Selection of a crystal with a given Young's modulus from crystals of space group P4/mmm

Objective: identify which of 11 crystals of space group P4/mmm has a Young's modulus of 103.34 GPa, within 6.00 GPa. The Young's modulus is calculated for one candidate at a time with MACE-MPA-0 in MACE 0.3.16.

The candidates and their mean nearest-neighbour distance, as obtained in earlier calculations:

| candidate | mean nearest-neighbour distance (Å) |
|---|---|
| Al5PtW2 | 2.71 |
| Sr2TaInO6 | 2.17 |
| Ta2Al5Ru | 2.69 |
| TiCrN2 | 2.05 |
| BaCaTa2O6 | 2.19 |
| Sr2HfRuO6 | 2.19 |
| Fe6CoPt5 | 2.64 |
| Sr2ZrRuO6 | 2.18 |
| Li2IBr | 2.88 |
| InCu6Sn | 2.73 |
| SrMgS2 | 2.86 |

The choice is guided by earlier results for crystals of space group P4/mmm: in these, the Young's modulus is mostly lower where the mean nearest-neighbour distance is larger.

For Ta2Al5Ru, the first crystal calculated, the Young's modulus comes out as 159.17 GPa. The value is too high. Li2IBr, with its larger mean nearest-neighbour distance of 2.88 Å, is calculated next and yields 33.32 GPa. Assuming a linear relation between the last two points gives 2.77 Å. The remaining candidate closest to this in mean nearest-neighbour distance is InCu6Sn (2.73 Å). Its value is 105.12 GPa. The result agrees with the target of 103.34 GPa within the tolerance. This crystal is therefore the one sought, found after three runs.